### A target formation energy among crystals that contain indium

For 9 crystals that contain indium, the question is which one has a formation energy of -0.59 eV/atom, give or take 0.02 eV/atom. The formation energy of each candidate is calculated in turn with PBE in Quantum ESPRESSO. For each candidate, the table gives the mean atomic mass, which is known beforehand.

| candidate | structure | mean atomic mass (u) |
|---|---|---|
| InCuIr4O8 | F-43m | 76.8 |
| Al3Ga3In2N8 | Cm | 39.5 |
| In5Sb3P2 | I-4m2 | 100.1 |
| AlGa3InAs5 | Cm | 72.6 |
| InNi | CsCl type | 86.8 |
| TiInAs2 | P3m1 | 78.1 |
| ScGaIn2N4 | P3m1 | 50.0 |
| In5As2P3 | R3m | 81.7 |
| AlIn5As6 | P3m1 | 87.6 |

The choice of candidates follows a pattern seen in earlier results for crystals that contain indium: a higher mean atomic mass mostly comes with a higher formation energy.

Starting with ScGaIn2N4, the calculation gives -0.43 eV/atom.

Too high. The search turns to Al3Ga3In2N8, whose mean atomic mass of 39.5 u is lower, and finds -0.60 eV/atom.

Here the search is complete. This is the crystal that matches -0.59 eV/atom.